The aim is to find, among 12 crystals that contain phosphorus, one with a Debye temperature of 342 K to within 10 K. Candidates are calculated one after another using LDA in CP2K. The following table lists the mean nearest-neighbour distance of each candidate, known from earlier calculations.

<table>
<tr><th>candidate</th><th>structure</th><th>mean nearest-neighbour distance (Å)</th></tr>
<tr><td>Ga3SbP2</td><td>P3m1</td><td>2.3800</td></tr>
<tr><td>AlIn2Sb2P</td><td>I-4m2</td><td>2.6048</td></tr>
<tr><td>InP</td><td>wurtzite</td><td>2.5266</td></tr>
<tr><td>Zn2GaPN4</td><td>I-4</td><td>1.7755</td></tr>
<tr><td>Al3As2P</td><td>Imm2</td><td>2.3821</td></tr>
<tr><td>In3BAs2P2</td><td>Pmm2</td><td>2.2974</td></tr>
<tr><td>YScP2O8</td><td>I-4m2</td><td>1.6489</td></tr>
<tr><td>Ga3As2P</td><td>Imm2</td><td>2.3725</td></tr>
<tr><td>GaP</td><td>wurtzite</td><td>2.3365</td></tr>
<tr><td>Al3Ga3Sb2As3P</td><td>P31m</td><td>2.4298</td></tr>
<tr><td>Zn2SiGeP4</td><td>I-4</td><td>2.2711</td></tr>
<tr><td>Ga2SbP</td><td>P-4m2</td><td>2.4413</td></tr>
</table>

Guided by earlier results for crystals that contain phosphorus, in which a larger mean nearest-neighbour distance mostly came with a lower Debye temperature, the search picks its candidates accordingly.

Calculation begins with AlIn2Sb2P, which gives 258 K.

The value is below the target. Moving to a smaller mean nearest-neighbour distance, the search turns to Al3Ga3Sb2As3P (2.4298 Å), which gives 341 K.

With this value inside the tolerance, the search is complete after two runs.